Using PBEsol in VASP 6.6.1, we look for the strain along [111] under uniaxial stress that brings the volume per atom of TaZn2 (cubic Laves) to 14.44 Å³, within 0.01 Å³. Any answer must be taken from the settings that can actually be run, which are -1, -0.5, 0, +0.5 and +1 %.

We start at 0 %, which gives 14.37 Å³. The value so far is too low. Since stretching a crystal usually gives it more volume, the next run moves to +1 %, which gives 14.44 Å³. That is within the tolerance, and the search is complete.